# The strain along [001] under uniaxial stress at which WMoO6 (P4cc) reaches a target transverse strain

The question here is which strain along [001] under uniaxial stress sets the transverse strain of WMoO6 (P4cc) to −0.111 %, within 0.020 %, and we answer it with PBEsol calculations in VASP. The available settings are -1.5, -0.75, +0.75 and +1.5 %, and no others.

The search begins at −0.75 %, where the result is 0.119 %. The current result is too high. It is known that a crystal that is stretched in one direction usually shrinks across it. The search accordingly steps to +1.5 %, where the value becomes −0.225 %.

Drawing a straight line through the last two results, we expect the target at about +0.75 %. The nearest setting, +0.75 %, yields −0.122 %. This lies within the tolerance of the target, so the search ends.